Using PBEsol in the unnamed plane-wave code, we search for the share of Al replaced by Ga that brings the longitudinal speed of sound of AlN (wurtzite) to 10.6 km/s, accepting any result within 0.2 km/s. The calculations can be done at 0, 33.3, 66.7, 83.3 and 100 % and at no other settings.

At 83.3 %, the starting point, the result is 7.7 km/s. The value is below the target. With only one point we cannot yet see the direction, so the next run was at 66.7 %, giving 8.1 km/s. The change went the right way but fell short. Moving on to 0 % gives 10.5 km/s. That result falls inside the tolerance, and the search ends after three runs.

The runs described so far are summarised below, in the order in which we made them.

```
share replaced (%)	longitudinal speed of sound (km/s)
83.3	7.7
66.7	8.1
0	10.5
```